We want the strain along [001] under uniaxial stress at which the minimum direct gap of MgSn3O4 (Cm) reaches 1.411 eV, within 0.004 eV, and we find it with PBE+D3(BJ) calculations in the unnamed code. Here the calculations cover -1.2, 0, +1.2 and +2.4 % and no other settings.

We begin with +2.4 %, which gives 1.427 eV.
Starting at an end of the range, we get a value that is too high. That leaves one direction to search in. 0 % comes next and gives 1.374 eV.
If we draw a straight line through the last two points, it reaches the target near +1.7 %. We run the closest available setting, +1.2 %, and get 1.410 eV.
This one lands close enough to 1.411 eV, inside the tolerance, and the search ends.